We want the strain along [001] under uniaxial stress at which the minimum direct gap of ZnSiO3 (Cm) comes to 0.960 eV, give or take 0.005 eV, and we are finding it with PBEsol in VASP. We can carry out the calculations at -2, -1, 0, +1 and +2 %, and at no other settings.

At 0 %, the starting point, the result is 1.034 eV.

Since the value is too high and one run can't show the direction, we checked −1 % as well, which gives 1.005 eV.

The linear estimate from the two most recent runs is about −2.6 %, so we went to the nearest available setting, −2 %. That gives 0.960 eV.

This meets the target of 0.960 eV within the tolerance, and the search is finished.